Which of 12 films that contain strontium has a work function of 4.01 eV, within 0.06 eV? We calculate the work function one candidate at a time with PBEsol in GPAW. Earlier calculations give the mean nearest-neighbour distance of each candidate, listed below.

| candidate | crystal structure | film | mean nearest-neighbour distance (Å) |
|---|---|---|---|
| SrYAl4Si4(11-20) | – | 8 Å, Y at the surface | 2.60 |
| BaSrAlGa3(11-20) | P3m1 | 6.6 Å | 2.83 |
| SrCo2As2(101) | I4/mmm | 7.4 Å | 2.43 |
| SrGaCu2(11-20) | R-3m | 8.4 Å | 2.58 |
| SrHf5(110) | P2/m | 5.6 Å | 2.90 |
| SrRu2As2(100) | I4/mmm | 6.3 Å | 2.56 |
| SrGe2(11-20) | CdI2 type | 4.1 Å | 2.73 |
| SrPd2Ge2(100) | I4/mmm | 8.7 Å | 2.61 |
| SrCo2P2(101) | I4/mmm | 3.5 Å | 2.32 |
| Ba4Sr(100) | I4/m | 16.2 Å | 4.14 |
| SrNiCuAs2(100) | I-4m2 | 8.3 Å | 2.49 |
| SrPbP(001) | – | 9 Å, Pb at the surface | 2.69 |

Guiding the search is a trend seen earlier in films that contain strontium, whose members with a larger mean nearest-neighbour distance mostly show a smaller work function.

1. We start with SrGaCu2(11-20), which gives 3.61 eV.
2. Below target, so we choose a smaller mean nearest-neighbour distance. SrCo2As2(101) (2.43 Å) gives 4.03 eV.

Here the search ends, since this is the crystal that was looked for.